This search goes through 10 crystals that contain silver one at a time, calculating the effective electron mass with PBEsol in GPAW, until one reaches 1.16 mₑ within 0.03 mₑ.

The table below gives the band gap of every candidate, taken from earlier calculations.

```
candidate          band gap (eV)
AgAsF4 (Cmmm)               1.33
Ag3AsO3 (R3c)               1.87
CuAgCl2 (P3m1)              0.31
MgAg2SnS4 (I-4)             0.67
KAg2PS4 (I-42m)             1.14
LiAgCl2 (R-3m)              2.42
NaAgCl2 (P4/mmm)            1.13
AgBiF4 (Cmmm)               1.47
CsKAgBiI6 (F-43m)           0.58
Ag2GePbO4 (Ama2)            1.26
```

For crystals that contain silver, earlier data show a larger effective electron mass mostly accompanying a larger band gap. That trend informs which candidate comes next.

A first run on AgAsF4 returns an effective electron mass of 0.87 mₑ.

The value falls short, so we pick Ag3AsO3, with a larger band gap of 1.87 eV. Result: 1.15 mₑ.

That matches the target of 1.16 mₑ. Search closed after two runs.